The target is a strain normal to the plane of -0.18 % for GeSn3Se4 (Pm), with a tolerance of 0.04 %. We vary the biaxial strain in the (001) plane and calculate each setting with rev-vdW-DF2 in VASP. For this question the available settings are -1, -0.5, +0.5 and +1 %. Intermediate values cannot be run.

The first run, at -0.5 %, gives 0.20 %. The result so far is too high, and a crystal that is stretched in a plane usually gets thinner across it. On that basis the search continues with +1 %, which returns -0.46 %. A linear estimate from the last two runs puts the target near +0.36 %. We run at +0.5 %, the closest setting available, and get -0.19 %. The result lies within the tolerance, which completes the search after three runs.